Searching crystals of 5 elements for a given effective electron mass

Among 16 crystals of 5 elements, one is sought whose effective electron mass is 0.533 mₑ, within 0.020 mₑ. Each candidate is calculated in turn, using PBEsol in VASP.

The following table collects known values. It lists the minimum direct gap of each candidate, as found in earlier calculations.

```
candidate      structure  minimum direct gap (eV)
BaCaMgTeO6         F-43m                     2.40
BaSrHfTiO6         F-43m                     2.43
Ca2MgBi2H4O10        P-1                     1.49
BaSrHfSnO6      P4_2/mmc                     3.47
BaNaZrNbO6         F-43m                     2.33
LaY3Si6N8O6           Cm                     3.30
BaSrTiSnO6          Pmmm                     2.92
HfSiGePbO8          Imm2                     0.71
Ba4AlGa3Si4H4       P3m1                     0.96
MgCdCu4Si2Se8         Pm                     0.59
MgSiGeSnN4            Cm                     1.57
HfTiW2N4O4            Cm                     1.27
CaCu2SnSe3S           Cm                     0.45
YTaNbAlO8             P2                     3.56
BaCaZrHfO6         F-43m                     3.39
Mg3CdSi2Ge2N8         P1                     2.81
```

For crystals of 5 elements, a larger minimum direct gap mostly goes with a larger effective electron mass. The search uses this as a guide.

The search begins with HfSiGePbO8, which gives 0.219 mₑ. This lies below the target. A crystal with a larger minimum direct gap is tried next: HfTiW2N4O4, at 1.27 eV. The result is 0.522 mₑ. So this crystal meets the target of 0.533 mₑ. The search stops.